Goal: a formation energy of −0.62 eV/atom, within 0.10 eV/atom, among 16 crystals of 5 elements. Method: MACE-MPA-0 in MACE 0.3.16, applied to one candidate after another. The following table lists the volume per atom of the candidates. All values come from earlier calculations.

| candidate | structure | volume per atom (Å³) |
|---|---|---|
| BaSrZrSnO6 | P4_2/m | 14.555 |
| Sr4TaNbAl2O12 | I4/mmm | 12.486 |
| BaSrCrBiSe6 | F-43m | 29.322 |
| MgTiGeSnO6 | R3 | 12.109 |
| ScAl2InCd2O8 | Pm | 12.408 |
| Al8Ga2Sb5AsP4 | C2 | 25.142 |
| LaInCu2Te2O2 | P4mm | 19.698 |
| MgZnCd2Te3Se | P1 | 32.520 |
| CaCu2GeSe2S2 | C2 | 22.445 |
| NbAlSiGeO8 | I-4m2 | 10.521 |
| CsRbCa2Y2Te6 | Amm2 | 40.707 |
| Ba4Zr2HfTiO12 | I4/mmm | 14.711 |
| Mg2Zn2TeSe2S | P-42_1m | 25.948 |
| Al2Ga4SbPN4 | Cm | 16.372 |
| Li2Al2P2IBr | P3m1 | 26.258 |
| BaSrZrSnO6 | Pmmm | 14.672 |

Among crystals of 5 elements, a larger volume per atom mostly goes with a higher formation energy. Earlier results show this. It guides which candidate to try next.

1. We start with Ba4Zr2HfTiO12. The result is −3.37 eV/atom.
2. Below the target, so we move to a larger volume per atom. MgZnCd2Te3Se (32.520 Å³) yields −0.64 eV/atom.

This is the crystal we were looking for. Its result matches the target, −0.62 eV/atom.